Finding a crystal with a chosen mean nearest-neighbour distance among crystals of space group Cm that contain oxygen

We search 8 crystals of space group Cm that contain oxygen for one with a mean nearest-neighbour distance of 1.8662 Å, allowing 0.0050 Å either way. Each candidate is calculated on its own, with CHGNet 0.3.0+D3(BJ) in the chgnet package. The table below lists the mean atomic mass of each candidate, which we already know.

```
candidate,mean atomic mass (u)
MgZn3O4,35.6
NaLi3Ta2Nb2O12,39.2
Zn5CdO6,44.6
Zr2TiPb3O9,66.4
SiGeN2O,28.9
Cu5Ag3O4,58.8
Hf2TiVO8,48.6
ScAl3O6,22.2
```

Earlier results tell us something useful about crystals of space group Cm that contain oxygen: when the mean atomic mass is higher, the mean nearest-neighbour distance is mostly larger as well. This guides which candidate we pick. For Zr2TiPb3O9, the first one we try, the mean nearest-neighbour distance is 2.0840 Å. Since the result is too high, the next candidate should have a lower mean atomic mass. We take MgZn3O4 (35.6 u) and get 1.9794 Å. That is too high, so next we try a crystal with a lower mean atomic mass: ScAl3O6, whose mean atomic mass is 22.2 u. It gives 1.8662 Å. This crystal matches the target of 1.8662 Å, so we are done after three runs.